# Locating a crystal of a given mean nearest-neighbour distance among crystals of space group P-31m

The target is a mean nearest-neighbour distance of 2.52 Å, within 0.02 Å, among 12 crystals of space group P-31m. We evaluate the candidates singly with rev-vdW-DF2 in VASP. We start from the mean atomic mass, which the table gives for each candidate.

```
candidate,mean atomic mass (u)
GaGeTe3,105
TiPt2S6,70
Si6O,26
ZrGeCl6,47
ScSiTe3,91
AlSnTe3,106
Ti2SnS6,45
AlPbTe3,123
Ge6O,65
HfCl3,71
ZrPt2S6,75
NbMnCl6,45
```

Among crystals of space group P-31m, a higher mean atomic mass mostly goes with a larger mean nearest-neighbour distance, according to earlier results. The search uses this to pick the next candidate. The first candidate is Ti2SnS6, and its mean nearest-neighbour distance comes out as 2.46 Å. The value falls short, so we move to ZrGeCl6, with a higher mean atomic mass of 47 u. It returns 2.51 Å. With this result the search finds its crystal and stops after two runs.